A search over crystals of two elements for a chosen mean nearest-neighbour distance

In this exercise we look among 11 crystals of two elements for one with a mean nearest-neighbour distance of 2.79 Å, within 0.04 Å. The mean nearest-neighbour distance is calculated for one candidate at a time with r2SCAN+SOC in the unnamed code.

The mean atomic mass of every candidate is known in advance and is given in the following table.

<table>
<tr><th>candidate</th><th>mean atomic mass (u)</th></tr>
<tr><td>Ag3Sn (Pmmn)</td><td>110.58</td></tr>
<tr><td>V5Al (Cmmm)</td><td>46.95</td></tr>
<tr><td>ZrAg (P4/nmm)</td><td>99.55</td></tr>
<tr><td>SiO2 (Pbca)</td><td>20.03</td></tr>
<tr><td>PdSe2 (Pnnm)</td><td>88.12</td></tr>
<tr><td>ZrIr3 (Cu3Au type)</td><td>166.97</td></tr>
<tr><td>VW (Fd-3m)</td><td>117.39</td></tr>
<tr><td>RuSi (Pnma)</td><td>64.58</td></tr>
<tr><td>SbO2 (C2/c)</td><td>51.25</td></tr>
<tr><td>V7Rh (Im-3m)</td><td>57.44</td></tr>
<tr><td>VRh8 (I4/mmm)</td><td>97.14</td></tr>
</table>

We can guide the search with a trend seen in earlier results for crystals of two elements: where the mean atomic mass is higher, the mean nearest-neighbour distance is mostly larger as well.

The first candidate is PdSe2, and the calculation gives 2.46 Å. That falls short of the target, so we move to VW, which has a higher mean atomic mass of 117.39 u. The calculation gives 2.67 Å. The result lies below the target. Following the rule of thumb, we pick a crystal whose mean atomic mass is higher, namely ZrIr3 (166.97 u), and obtain 2.80 Å. This crystal is therefore the one we were looking for, and the search ends here.